A search over the pressure for the density of GaBPN (P3m1)

This section determines the pressure for which GaBPN (P3m1) attains a density of 4.00 g/cm³, to within 0.01 g/cm³, using rev-vdW-DF2 calculations in VASP. For this question, the available settings are 0, 0.5, 1, 1.5 and 2 GPa. Runs at any setting in between cannot be made.

The first calculation, at 0 GPa, gives 3.91 g/cm³. So far the value is too low. Since pressure raises the density, the next setting should lie on the side that corrects this, and 0.5 GPa was chosen. It gave 3.96 g/cm³.

A straight line through the last two results reaches the target at about 0.90 GPa. The nearest available setting is 1 GPa, which gives 4.00 g/cm³. The value now agrees with the target of 4.00 g/cm³ within the tolerance, and the search is complete after three runs.

Each of the runs mentioned above is listed in the table that follows, in the order of calculation.

```
pressure (GPa),density (g/cm³)
0,3.91
0.5,3.96
1,4.00
```